Suppose we need the bulk modulus of NbO (Pm-3m) to be 248 GPa, within 2 GPa. Calculations with PET-OMAD-S in UPET 0.3.1 tell us which pressure achieves this. Calculations are available only at the following settings: 0, 1.5, 3 and 6 GPa.

The first run, at 0 GPa, gives 236 GPa.

The opening run was placed at the edge of the range of settings. Its result fell short of the target, which leaves only the settings on one side to explore. Moving to 3 GPa gives 251 GPa.

Since the results at 0 GPa and 3 GPa bracket the target, the next run is at 1.5 GPa, in between, and it yields 243 GPa.

Between 1.5 GPa and 3 GPa the result passes through 248 GPa, but no available setting lies close enough to it. The best we can offer is 3 GPa, which gives 251 GPa. If the results change linearly between the two settings, the target would be met at about 2.4 GPa.

To summarise the procedure, the runs are set out below in the order in which they were carried out.

```
pressure (GPa)  bulk modulus (GPa)
0                              236
3                              251
1.5                            243
```